Which of 15 crystals of space group R3m that contain selenium has a bulk modulus of 38.90 GPa, within 1.00 GPa? The bulk modulus is calculated for one candidate at a time, with PET-OMat-S in UPET. Below, the volume per atom of each candidate is given as found in earlier calculations.

| candidate | volume per atom (Å³) |
|---|---|
| ZnAlSbSe | 27.10 |
| Cu3AsSeS3 | 19.49 |
| GeSe | 23.91 |
| Mg3Hg2Se3S2 | 26.91 |
| Mg4SnTeSe4 | 23.35 |
| Cu4Se3C4SN4 | 19.47 |
| Ni2SeS | 14.91 |
| Cu5TeSe2S2 | 20.16 |
| ZnBe3Se3S | 18.07 |
| Cd5Se4S | 29.12 |
| MgZn3Cd3Se7 | 26.73 |
| Mg4Cu4Se3S5 | 21.54 |
| CaMgTeSe | 26.55 |
| Mg2TeSe | 30.60 |
| Zn3Cd2SeS4 | 23.15 |

Among crystals of space group R3m that contain selenium, a larger volume per atom mostly goes with a lower bulk modulus, according to earlier results. The search uses this to choose the next candidate. First in line is ZnBe3Se3S, with a calculated value of 72.44 GPa. Since the value is too high, we turn to CaMgTeSe, with a larger volume per atom of 26.55 Å³. The result is 46.56 GPa. A linear estimate based on the last two results points to a volume per atom of about 29.06 Å³, and Cd5Se4S, the nearest remaining candidate at 29.12 Å³, yields 45.71 GPa. The result lies above the target. The next candidate therefore has a larger volume per atom: Mg2TeSe, at 30.60 Å³, which gives 39.23 GPa. This crystal meets the target within the tolerance, which ends the search after four runs.